Finding the share of In replaced by Al that gives GaIn2As3 (Imm2) a target lattice parameter b

At which share of In replaced by Al does the lattice parameter b of GaIn2As3 (Imm2) come to 12.1374 Å, within 0.0300 Å? To answer this, MACE-MPA-0 calculations are run in MACE 0.3.16 at several settings. Runs are available only at the following settings: 0, 25, 50, 75 and 100 %.

The search starts at 50 %, where the result is 12.4816 Å. This is above the target, and a single run does not show which way to move, so a second run is made at 75 %. It gives 12.3076 Å. A straight line through the last two runs reaches the target at about 99 %. The nearest available setting is 100 %, which gives 12.1455 Å. With this result inside the tolerance, the workflow stops, having used three runs in total.